**Screening crystals that contain tin for a target maximum zone-centre phonon frequency without LO shift**

We search 11 crystals that contain tin for one with a maximum zone-centre phonon frequency without LO shift of 811.18 cm⁻¹ within 30.00 cm⁻¹, calculating maximum zone-centre phonon frequency without LO shift with LDA in VASP 6.6.1 for one candidate at a time. From earlier calculations, the candidates have the following bulk moduli:

| candidate | bulk modulus (GPa) |
|---|---|
| BaCaSn2O6 (P4/mmm) | 170 |
| BaSn2PbO6 (P4/mmm) | 171 |
| MgSn2Br6 (P-31m) | 37 |
| Sn2SeS (P4/mmm) | 62 |
| YSn3 (Cu3Au type) | 70 |
| Mg2ZrSnO6 (P4/mmm) | 178 |
| SnO2 (P4_2/mnm) | 208 |
| PdSn2 (fluorite) | 101 |
| ZrTiSn2S2O4 (I4mm) | 97 |
| SiSn (Pmma) | 63 |
| Mg2SiSnN4 (I-4) | 161 |

Earlier results for crystals that contain tin show that a higher bulk modulus mostly accompanies a higher maximum zone-centre phonon frequency without LO shift. This trend guides the choice of candidates.

1. The first calculation, for Mg2ZrSnO6, yields 902.36 cm⁻¹.
2. The next candidate, BaCaSn2O6, has a lower bulk modulus of 170 GPa, chosen because the last result was too high. Its result is 818.46 cm⁻¹.

The crystal therefore matches the target of 811.18 cm⁻¹ within tolerance, after two runs.